I wanted to find, among 14 films with (11-20) faces, one with an ionisation energy of 5.3 eV give or take 0.1 eV. Each candidate was calculated in turn with PBE in VASP 6.6.1. I collected the band gap of the candidates from earlier calculations in this table:

<table>
<tr><th>candidate</th><th>crystal structure</th><th>film</th><th>band gap (eV)</th></tr>
<tr><td>AlGaAsN(11-20)</td><td>R3m</td><td>3.6 Å</td><td>2.0</td></tr>
<tr><td>Al2PN(11-20)</td><td>P3m1</td><td>10.5 Å</td><td>1.0</td></tr>
<tr><td>MgCd3Te2Se2(11-20)</td><td>P3m1</td><td>6.8 Å</td><td>1.8</td></tr>
<tr><td>GaIn4P5(11-20)</td><td>R3m</td><td>6.2 Å</td><td>0.7</td></tr>
<tr><td>Si(11-20)</td><td>R-3</td><td>11.8 Å, H-capped</td><td>0.6</td></tr>
<tr><td>Zn2TeSe(11-20)</td><td>P3m1</td><td>6.3 Å</td><td>2.1</td></tr>
<tr><td>Zn3Cd2Te3Se2(11-20)</td><td>R3m</td><td>4.4 Å</td><td>2.1</td></tr>
<tr><td>GaAlSb2(11-20)</td><td>P3m1</td><td>8.8 Å</td><td>1.0</td></tr>
<tr><td>Ga2In3As3P2(11-20)</td><td>R3m</td><td>6.3 Å</td><td>0.6</td></tr>
<tr><td>K4NaCl5(11-20)</td><td>R-3m</td><td>8.8 Å</td><td>4.3</td></tr>
<tr><td>CaZn2Sb2(11-20)</td><td>P-3m1</td><td>9.0 Å</td><td>0.7</td></tr>
<tr><td>GaBAs2(11-20)</td><td>R3m</td><td>7.5 Å</td><td>0.6</td></tr>
<tr><td>In2AsN(11-20)</td><td>P3m1</td><td>5.9 Å</td><td>0.3</td></tr>
<tr><td>In4AsP2N(11-20)</td><td>R3m</td><td>4.1 Å</td><td>1.5</td></tr>
</table>

Among films with (11-20) faces, a larger band gap has mostly gone with a higher ionisation energy in earlier results. I relied on that when picking candidates. I started with Zn2TeSe(11-20), which gives 5.7 eV. With the value too high, the next candidate is Al2PN(11-20), with a smaller band gap (1.0 eV). It yields 5.0 eV. The straight line through the last two points hits the target around a band gap of 1.5 eV. In4AsP2N(11-20) is closest among the rest, with 1.5 eV, and gives 5.3 eV. This is the one, and the search ends here.